Aim: find the biaxial strain in the (0001) plane at which ZrTa8AlC6 (P-6m2) has a volume per atom of 12.75 Å³, within 0.03 Å³. The runs use PBEsol in VASP 6.6.1. Only -1.6, -0.8, 0, +0.8 and +1.6 % are on offer as run settings.

At +0.8 % the calculation returns 13.17 Å³. -0.8 % was chosen next because stretching a crystal usually gives it more volume and the last value was too high. It comes out at 12.89 Å³. On a straight line through the last two results, the target would lie at about -1.60 %. The nearest setting to hand is -1.6 %. It gives 12.75 Å³. This is within tolerance, so the answer is -1.6 %, giving 12.75 Å³ against a target of 12.75 Å³. In all, three runs were needed.